At which share of Se replaced by S does SnSe (rock salt) reach a maximum zone-centre vibration frequency of 103.4 cm⁻¹, within 1.0 cm⁻¹? We determine this by PBEsol calculations with VASP. Keep in mind that calculations are possible at 0, 25, 50, 75 and 100 % and at no other settings.

The starting point is 0 %, with a result of 90.2 cm⁻¹. Because the opening run was made at an extreme setting and already gave a value that is too low, the search can only move in one direction. We continue with 25 %, which yields 96.2 cm⁻¹. A straight line through the last two runs reaches the target at about 55 %. The nearest available setting is 50 %, which gives 104.0 cm⁻¹. Since this value is within the tolerance, we stop here, after three runs.